# MgZnO2 (P4/mmm): reaching a target static permittivity by varying the biaxial strain in the (100) plane

We vary the biaxial strain in the (100) plane for MgZnO2 (P4/mmm). The goal is a static permittivity of 16.4, within 0.1. The calculations use PBE in VASP 6.6.1. The calculations can be done only at -2.25, -1.5, -0.75 and 0 %.

We start at 0 %. The result is 17.7. The first run used the setting at one end of the range, and its result was too high. Only settings on one side of it are left. The next run uses -0.75 %. It gives 16.9. The last two runs give a linear estimate of about -1.22 %. The nearest available setting is -1.5 %. There we get 16.4. This result matches 16.4 within the tolerance. So the search is complete.